# Searching among crystals of space group P-62m for a target elastic constant C13

This section seeks, among 12 crystals of space group P-62m, one whose elastic constant C13 is 121 GPa within 5 GPa. Each candidate is calculated in turn with PET-OMat-S in UPET.

From earlier calculations, the volume per atom is available for every candidate. These values appear in the table that follows.

<table>
<tr><th>candidate</th><th>volume per atom (Å³)</th></tr>
<tr><td>ScAuP</td><td>17.4</td></tr>
<tr><td>TiCrSb</td><td>17.6</td></tr>
<tr><td>VPdSi</td><td>14.3</td></tr>
<tr><td>VPtSi</td><td>14.5</td></tr>
<tr><td>Ti3V3Si2Ge</td><td>14.8</td></tr>
<tr><td>MgCuP</td><td>14.9</td></tr>
<tr><td>Co2NiPdAs2</td><td>13.2</td></tr>
<tr><td>Tl5AgSe3</td><td>32.7</td></tr>
<tr><td>Y3Te3N</td><td>28.4</td></tr>
<tr><td>ZrHfAl2Au2</td><td>18.6</td></tr>
<tr><td>Cs3NbAl2Ge3</td><td>35.1</td></tr>
<tr><td>VNiSi</td><td>12.3</td></tr>
</table>

The choice of the next candidate draws on earlier results for crystals of space group P-62m: there, a larger volume per atom mostly accompanies a lower elastic constant C13.

Starting with TiCrSb, the calculation gives 82 GPa.

With the value too low, VNiSi follows, having a smaller volume per atom of 12.3 Å³. It gives 145 GPa.

From a straight line through the last two points, a volume per atom of about 14.3 Å³ should meet the target. The nearest candidate left is VPdSi, at 14.3 Å³, giving 132 GPa.

A straight line through the last two results puts the target at a volume per atom of about 16.0 Å³. Of the candidates left, MgCuP comes nearest at 14.9 Å³, and it gives 56 GPa.

The result is too low, so the next candidate should have a smaller volume per atom: VPtSi, at 14.5 Å³, which gives 132 GPa.

The result is too high, so the next candidate should have a larger volume per atom: Ti3V3Si2Ge, at 14.8 Å³, which gives 124 GPa.

With this result inside the tolerance, the search among crystals ends after six runs.